**Finding the share of O replaced by S that gives Li2SnO3 (Cmc2_1) a target lattice parameter a**

Which share of O replaced by S brings the lattice parameter a of Li2SnO3 (Cmc2_1) to 10.3603 Å, within 0.1000 Å? Calculations with PBEsol in VASP 6.6.1 can answer this. Please keep in mind that only 0, 16.7, 66.7, 83.3 and 100 % can be computed. Intermediate settings are not accessible.

At 100 %, the calculation gives 12.0080 Å. Since the starting point was an extreme setting and the result was too high, the search can only move in one direction. The next candidate is 66.7 %, and it yields 11.3893 Å. A straight line through the last two runs reaches the target at about 11 %. The nearest available setting is 16.7 %, which gave 10.3468 Å. That is close enough to the target of 10.3603 Å, and the search concludes after three runs.